Screening crystals that contain cobalt by mean nearest-neighbour distance

Using PBEsol in GPAW, I calculate the mean nearest-neighbour distance of one candidate at a time until one of 12 crystals that contain cobalt reaches 2.5688 Å, within 0.0100 Å. The mean atomic mass of each candidate is already known and is listed below.

| candidate | mean atomic mass (u) |
|---|---|
| Fe4Co3Pd (P4/mmm) | 63 |
| CoIr2 (CdI2 type) | 148 |
| MnCoNiGe (F-43m) | 61 |
| CoCu (Fd-3m) | 61 |
| CoPt (CsCl type) | 127 |
| AlCo3 (Cu3Au type) | 51 |
| MnFe2CoGe2 (P3m1) | 62 |
| CoF2 (P4_2/mnm) | 32 |
| KNa2CoF6 (Fm-3m) | 26 |
| Al4Co3 (Cm) | 41 |
| ZrGa5Co (P4/mmm) | 71 |
| CoPdSi2Ge2 (R-3m) | 61 |

Among crystals that contain cobalt, a higher mean atomic mass mostly goes with a larger mean nearest-neighbour distance, as earlier results show. This tells me which candidate to try. For Fe4Co3Pd, the first crystal I calculate, the result is 2.4512 Å. The value falls short of the target, so I move to ZrGa5Co, whose mean atomic mass of 71 u is higher. The calculation gives 2.5454 Å. The result lies below the target. Next I take CoPt, with a higher mean atomic mass of 127 u, and obtain 2.5753 Å. So this is the crystal the search was after, and I stop here.